# Locating a chosen formation energy among crystals that contain indium

Calculations with PBEsol, carried out in VASP 6.6.1 for one candidate after another, are used to find which of 8 crystals that contain indium has a formation energy of −0.185 eV/atom within 0.030 eV/atom.

Earlier calculations give the volume per atom of each candidate, as listed in the following table.

```
candidate	volume per atom (Å³)
GaIn6Sb7 (R3)	33.728
AlIn3Sb2As2 (C2)	29.797
La3In4Cl (I4/mcm)	27.053
YScAl2In2N6 (P3m1)	11.218
In2SbAs (Pmn2_1)	31.340
Al4In2PN5 (P3m1)	13.453
In4Si2GeSnO14 (Cm)	12.860
InSb3Te4Se2 (Cm)	29.688
```

In the search that follows, one guide is the trend seen earlier for crystals that contain indium: where the volume per atom is larger, the formation energy is mostly higher as well.

A first calculation, for GaIn6Sb7, yields a formation energy of −0.079 eV/atom.

This is too high, so a crystal with a smaller volume per atom comes next: In2SbAs, with 31.340 Å³. It gives −0.121 eV/atom.

Fitting a straight line to the last two results gives about 27.701 Å³ as the volume per atom for the target. With 27.053 Å³, La3In4Cl is the nearest candidate left, and it comes out at −0.920 eV/atom.

The linear estimate from the last two results is a volume per atom of about 30.997 Å³. Closest to this among those left is AlIn3Sb2As2 at 29.797 Å³, giving −0.158 eV/atom.

With this result inside the tolerance, the search among the crystals stops here.